Tuning the band gap of WMoO6 (Cmmm) through the pressure

We determine, through calculations with LAK in VASP, the pressure at which the band gap of WMoO6 (Cmmm) equals 0.75 eV within 0.01 eV. Before these calculations, the structures had been relaxed with r2SCAN. Runs were possible at 0, 5, 10 and 15 GPa and at no other settings, which limits the question to these points.

At 0 GPa, the initial run gives 0.63 eV. With the first run at a limit of the range and its value too low, the search could move in one direction only. It turned next to 5 GPa, and the result was 0.67 eV. A linear estimate from the last two runs points to about 15.0 GPa, so we run at 15 GPa, the closest available setting, and obtain 0.75 eV. The value is therefore acceptable, and the search concludes after three runs in total.

The following table summarizes each of the runs described above, listed in the order they were made.

| pressure (GPa) | band gap (eV) |
|---|---|
| 0 | 0.63 |
| 5 | 0.67 |
| 15 | 0.75 |